## Finding the biaxial strain in the (001) plane that gives TiTa2Co8Ir (Cm) the wanted density

To find at which biaxial strain in the (001) plane the density of TiTa2Co8Ir (Cm) comes to 11.746 g/cm³, within 0.040 g/cm³, we ran calculations with PET-OMat-S in UPET. The available settings are limited to -2, -1, 0, +1 and +2 %, and no runs are possible between or beyond them.

The first run, at 0 %, gives 12.129 g/cm³. The value so far is too high. Since stretching a crystal usually lowers its density, the next run moves to +2 %, which gives 11.765 g/cm³. This meets the tolerance, and no further runs are needed.